At what volume per atom does the pressure of BiP (zinc blende) reach −1.1 GPa, to within 0.2 GPa? This is answered with a series of PBEsol calculations in VASP. Runs are possible at 14.775, 32.858, 33.798 and 34.183 Å³ and at no other setting.

At 34.183 Å³, the initial run yields −1.7 GPa.

Because a smaller volume means a higher pressure and the current value is too low, the workflow selects 33.798 Å³ as the next setting. It returns −1.2 GPa.

The result is close enough to −1.1 GPa, and the search stops here after two runs.